Finding the biaxial strain in the (001) plane that gives Ni2AuSn (P4/mmm) a target density of states near the Fermi level

We look for the biaxial strain in the (001) plane at which Ni2AuSn (P4/mmm) has a density of states near the Fermi level of 0.479 states/eV per atom, within 0.004 states/eV per atom, and run r2SCAN calculations in the unnamed code to find it. For this question, the data set offers runs at 0, +1.2, +2.4 and +3.6 % and nowhere else.

The first run, at 0 %, gives 0.560 states/eV per atom. A value that is too high at the outermost setting leaves only one direction open. The search therefore tries +1.2 % next and obtains 0.511 states/eV per atom. A straight line through the last two runs reaches the target at about +2.0 %. The nearest available setting is +2.4 %, which gives 0.480 states/eV per atom. That matches the target of 0.479 states/eV per atom within the tolerance, and the search ends after three runs.